Tuning the biaxial strain in the (001) plane to reach a chosen strain normal to the plane in Al4AsP3 (I-42m)

The goal is a strain normal to the plane of -1.12 % for Al4AsP3 (I-42m), within 0.10 %. We look for the biaxial strain in the (001) plane that gives it. The runs use GFN1-xTB in tblite. There are runs at -1, -0.5, +0.5 and +1 %. Those are the only settings we can use.

First try: -1 %. That gives 1.06 %. Right now we are too high. From physics, a crystal that is stretched in a plane usually gets thinner across it. So the next run should use +0.5 %. That run gives -0.54 %.

A linear estimate from the last two points puts the target near +1.04 %. We run at +1 %, the closest available setting. That gives -1.08 %. This meets the target -1.12 % within the tolerance. No more runs are needed.